The task was to identify which of 16 crystals of space group Cm has a longitudinal speed of sound of 3.80 km/s within 0.07 km/s. The longitudinal speed of sound was computed successively for individual candidates with Stillinger-Weber in LAMMPS.

As a starting point, the table below lists the volume per atom of each candidate as obtained in earlier calculations.

| candidate | volume per atom (Å³) |
|---|---|
| ZnCd4Se5 | 26.63 |
| Zn5Cd5Te8S2 | 29.12 |
| ZnCd2Hg3Te3Se3 | 29.84 |
| Zn2Hg3Se2S3 | 24.00 |
| Zn5CdTe2Se3S | 24.99 |
| ZnCdHg4Se6 | 27.11 |
| Cd6Te5Se | 32.87 |
| Zn3Te2S | 25.45 |
| ZnHg3Se4 | 26.70 |
| ZnCd2Hg3Te6 | 32.85 |
| ZnCd4S5 | 23.74 |
| ZnCdHg2Te4 | 32.34 |
| Zn4Cd2Te2SeS3 | 24.65 |
| Hg3SeS2 | 26.08 |
| Cd3HgTe3S | 31.46 |
| Zn2Cd3Te2Se2S | 27.20 |

Earlier results establish a tendency within crystals of space group Cm: those with a larger volume per atom mostly have a lower longitudinal speed of sound. The candidates were chosen with this in mind.

1. We began with Hg3SeS2, for which the longitudinal speed of sound is 3.41 km/s.
2. With the value below the target, the search moved to Zn2Hg3Se2S3, a crystal with a smaller volume per atom (24.00 Å³), which gives 3.74 km/s.

This crystal thus satisfies the target of 3.80 km/s within the tolerance and is the one sought.